**Crystals that contain copper with a given mean nearest-neighbour distance**

The search seeks, among 13 crystals that contain copper, one with a mean nearest-neighbour distance of 2.7983 Å to within 0.0400 Å, calculating each candidate in turn with r2SCAN in the unnamed code.

For each candidate the mean atomic mass is known beforehand:

| candidate | structure | mean atomic mass (u) |
|---|---|---|
| Cu2AuSn | Amm2 | 111 |
| NaLi3Cu4O4 | Imm2 | 30 |
| CuI | zinc blende | 95 |
| InCuPd2 | P4/mmm | 98 |
| CoCu | Amm2 | 61 |
| Cu5Pt3 | P-6m2 | 113 |
| NiCu6Pt | Fm-3m | 79 |
| Cu2Ru | CdI2 type | 76 |
| Cu3N | ReO3 type | 51 |
| HfTaCu2 | P-6m2 | 122 |
| Mg2ZnCuS4 | P4mm | 38 |
| CuBr | zinc blende | 72 |
| Zr4Ti4CuAg3 | I4mm | 79 |

The choice is guided by earlier results for crystals that contain copper, in which the mean nearest-neighbour distance is mostly larger where the mean atomic mass is higher.

1. The first candidate, NiCu6Pt, gives a mean nearest-neighbour distance of 2.5626 Å.
2. To raise the result, InCuPd2, with a higher mean atomic mass of 98 u, is calculated next: 2.7473 Å.
3. Since the value is too low, Cu2AuSn follows, with its higher mean atomic mass of 111 u. The result is 2.6719 Å.
4. The result for Cu2AuSn moved away from the target, against the rule of thumb, so mean atomic mass is not the only factor. To raise the result, HfTaCu2, with a higher mean atomic mass of 122 u, is calculated next: 2.7875 Å.

The search ends here, as this crystal fulfils the requirement.